Calculations with r2SCAN, run in the unnamed code, are used to locate the pressure at which the lattice parameter c of Co2CuBiO4 (C2/m) comes to 4.847 Å, with a tolerance of 0.010 Å. Calculations are available at 0, 5, 10, 15 and 20 GPa and at no other settings.

The search opens with a run at 0 GPa, which gives 4.867 Å. It is known that pressure usually shortens the lattice parameters. Given a value that is too high, the search turns to 5 GPa, where the result is 4.816 Å. The neighbouring settings 0 GPa and 5 GPa bracket the target of 4.847 Å, yet neither result lies within the tolerance. The closer of the two is 0 GPa, with 4.867 Å. A straight line between the two results reaches the target at about 2.0 GPa.